Among 11 crystals of four elements, one with a band gap of 3.25 eV, within 0.20 eV, was sought. The band gap was calculated for one candidate at a time with the unnamed plane-wave code at the r2SCAN+D4 level.

From earlier calculations, the following values of formation energy are available for the candidates.

| candidate | structure | formation energy (eV/atom) |
|---|---|---|
| Al2GaBiAs2 | P3m1 | −0.28 |
| Bi2SBr2O | P-4m2 | −0.85 |
| In4TeSe2S | Pm | −0.62 |
| La2AlInO6 | R-3 | −3.22 |
| LiGaSeS | I2_12_12_1 | −1.15 |
| AlGa4InSb6 | R3 | −0.20 |
| Cu8SeSO2 | F-43m | −0.24 |
| BiSbP2O8 | Pm | −2.09 |
| GaBSbN | P-6m2 | 0.58 |
| RbLiBrF | R3m | −2.30 |
| Zn2AlCuTe4 | I-42m | −0.48 |

Earlier results for crystals of four elements show that those with a higher formation energy mostly have a smaller band gap. This is used to guide the choice of candidates.

1. The first candidate was In4TeSe2S, for which a band gap of 0.86 eV was obtained.
2. The value falls short of the target. Accordingly, BiSbP2O8, whose formation energy is lower at −2.09 eV/atom, was calculated next and yielded 4.36 eV.
3. Since the last result was too high, a candidate with a higher formation energy was taken. For LiGaSeS (−1.15 eV/atom), 3.20 eV was obtained.

This crystal is therefore the one that was sought, and the search is ended.